Among 12 films that contain magnesium, the one with a surface energy of 0.326 J/m², within 0.040 J/m², is sought. The surface energy is calculated for one candidate at a time with r2SCAN in VASP. The following table lists the mean nearest-neighbour distance of the candidates as determined in earlier calculations.

```json
[
  {"candidate": "MgZn4S5(11-20)", "crystal structure": "R3m", "film": "3.9 Å", "mean nearest-neighbour distance (Å)": 2.2572},
  {"candidate": "Mg3P2(111)", "crystal structure": "Pn-3m", "film": "13.9 Å", "mean nearest-neighbour distance (Å)": 2.5432},
  {"candidate": "MgTe(10-10)", "crystal structure": "wurtzite", "film": "11.9 Å", "mean nearest-neighbour distance (Å)": 2.7401},
  {"candidate": "MgZn2CdO4(010)", "crystal structure": "Amm2", "film": "12.0 Å", "mean nearest-neighbour distance (Å)": 1.9472},
  {"candidate": "MgAlPt2(001)", "crystal structure": "P2_1", "film": "14.9 Å", "mean nearest-neighbour distance (Å)": 2.5659},
  {"candidate": "MgPbSeS(11-20)", "crystal structure": "P-6m2", "film": "3.9 Å", "mean nearest-neighbour distance (Å)": 2.6192},
  {"candidate": "MgS(11-20)", "crystal structure": "wurtzite", "film": "18.1 Å", "mean nearest-neighbour distance (Å)": 2.4167},
  {"candidate": "MgCd2S3(100)", "crystal structure": "Pmn2_1", "film": "4.1 Å", "mean nearest-neighbour distance (Å)": 2.4143},
  {"candidate": "MgGeN2(11-20)", "crystal structure": "R3m", "film": "8.0 Å", "mean nearest-neighbour distance (Å)": 1.8533},
  {"candidate": "Mg3SnPb2Se6(010)", "crystal structure": "C2/m", "film": "12.4 Å", "mean nearest-neighbour distance (Å)": 2.6768},
  {"candidate": "MgZnO2(11-20)", "crystal structure": "R3m", "film": "6.5 Å", "mean nearest-neighbour distance (Å)": 1.9018},
  {"candidate": "SrMgSe2(110)", "crystal structure": "P4/mmm", "film": "5.9 Å", "mean nearest-neighbour distance (Å)": 2.7668}
]
```

In earlier results for films that contain magnesium, the mean nearest-neighbour distance and the surface energy mostly change in opposite directions. This relation, limited to films that contain magnesium, served as a guide in the search.

A first calculation is performed for MgCd2S3(100) and yields a surface energy of 0.453 J/m². A crystal with a larger mean nearest-neighbour distance is required because the result lies above the target. MgS(11-20), with a mean nearest-neighbour distance of 2.4167 Å, is calculated next and gives 0.650 J/m². Against the expected tendency, MgS(11-20) gives a value further from the target, so the mean nearest-neighbour distance cannot be the sole criterion. Further calculations are performed. With the result above the target, MgAlPt2(001) is selected next for its larger mean nearest-neighbour distance of 2.5659 Å. This yields 1.251 J/m². For MgAlPt2(001), the deviation from the target increased rather than decreased, indicating that the mean nearest-neighbour distance does not fully account for the result. The search proceeds nonetheless. A crystal with a larger mean nearest-neighbour distance is required because the result lies above the target. SrMgSe2(110), with a mean nearest-neighbour distance of 2.7668 Å, is calculated next and gives 0.282 J/m². The straight line through the latest two results reaches the target near a mean nearest-neighbour distance of 2.7577 Å. MgTe(10-10), whose mean nearest-neighbour distance of 2.7401 Å is the closest of the remaining candidates, is calculated next and gives 0.351 J/m². This crystal is thus the one sought, and no further candidates were calculated. In total, five runs were made.